We calculate the lattice parameter a of Ta3Si5 (P4/mmm) with PET-OMat-S in UPET at several values of the pressure until it equals 3.97 Å within 0.01 Å. The search is restricted to the settings 0, 5, 10 and 15 GPa.

Start at 0 GPa, which gives 4.05 Å. Pressure usually shortens the lattice parameters. With the value too high, the search moves to 10 GPa, which gives 3.97 Å. The result is close enough to 3.97 Å, so the search is complete after two runs.